At which biaxial strain in the (0001) plane does the volume per atom of In5AsP4 (R3m) reach 25.94 Å³, within 0.09 Å³? Calculations with GFN1-xTB in tblite 0.8.0 answer this. Runs are available only at -3, -1.5, 0, +1.5 and +3 %.

At -1.5 %, the starting value is 26.40 Å³. Because stretching a crystal usually gives it more volume, a result that is too high points to -3 %. That run gives 25.93 Å³. The result is within tolerance, which ends the search after two runs.